**Which of the crystals that contain zinc has the wanted volume per atom**

Among 14 crystals that contain zinc, I searched for a volume per atom of 14.6 Å³ within 0.7 Å³, running AM05 in SIESTA 5.4.2 for one candidate at a time. The table lists the candidates and their mean atomic mass, which is known in advance.

```
candidate       structure  mean atomic mass (u)
ZnSiBiP               R3m                 83.35
Zn3Hg2Se3S2           R3m                 89.84
LaZn            CsCl type                102.14
TiZn              WC type                 56.62
ZnSiN2                R3m                 30.37
ZnCdPbSe3            P3m1                103.65
Mg2Zn3Se5             R3m                 63.96
NbVZnCdO7              P1                 39.42
ZnCd3Te3Se            R3m                108.05
ZnCd3Se4             Amm2                 89.81
LiZnSb       half-Heusler                 64.69
ZnCd2S3             I-4m2                 64.40
ZnCd3Te4             Amm2                114.13
Zn3Cd              I4/mmm                 77.14
```

For crystals that contain zinc, previous results show a trend: higher mean atomic mass, mostly larger volume per atom. The choice of candidates follows it. ZnCd3Se4 first: 26.7 Å³. The result is too high. NbVZnCdO7, whose mean atomic mass is 39.42 u and so lower, gives 13.8 Å³. The result is too low. TiZn, whose mean atomic mass is 56.62 u and so higher, gives 15.0 Å³. That is close enough to 14.6 Å³ to be within the tolerance, so this crystal is the one sought.